The task is to find, among 12 crystals that contain germanium, one whose volume per atom is 12.9 Å³ to within 0.6 Å³. Each candidate is calculated in turn with WC in SIESTA. The table below lists the candidates with their mean atomic mass, which is already known.

```
candidate      structure  mean atomic mass (u)
TaNb3Ge2Se2           C2                 95.36
Ge2Sb2Te5             Cm                114.09
Ti2GeSnO8           Cmm2                 34.59
Ti2GeO6             C222                 29.37
SiGe         zinc blende                 50.36
NiPdSiGe              Pm                 66.46
GePbSeS             Pmm2                 97.72
Ni4HgGe            P-6m2                 84.67
Zr2TiGeO8            I-4                 35.91
ScVSiGe             P2_1                 49.15
Ta2NbGe3           P-3m1                112.12
NbSiGeC              R3m                 51.41
```

For crystals that contain germanium, earlier results suggest that the volume per atom tends to be larger when the mean atomic mass is higher. We let this guide the search.

Our first choice is TaNb3Ge2Se2, which gives 17.6 Å³. This is too high, so we turn to a crystal with a lower mean atomic mass: Ni4HgGe, with 84.67 u. It gives 12.6 Å³. The result fits the target of 12.9 Å³, so this is the crystal we wanted. In all, the search took two runs.